## Finding the biaxial strain in the (0001) plane at which Zn2NCl (P3m1) reaches a given band gap

In this exercise we look for the biaxial strain in the (0001) plane at which Zn2NCl (P3m1) has a band gap of 0.283 eV, within 0.004 eV. The calculations are done with r2SCAN in VASP. We start from structures that had already been relaxed with PBE+D3(BJ). We are restricted to the settings 0, +1, +2 and +3 %, and no other runs can be performed.

At +1 %, the starting point, the result is 0.324 eV. We are above the target and do not yet know the direction to move in, so we calculate at 0 % as well and get 0.284 eV. Since this is close enough to the target of 0.283 eV, no further runs are needed.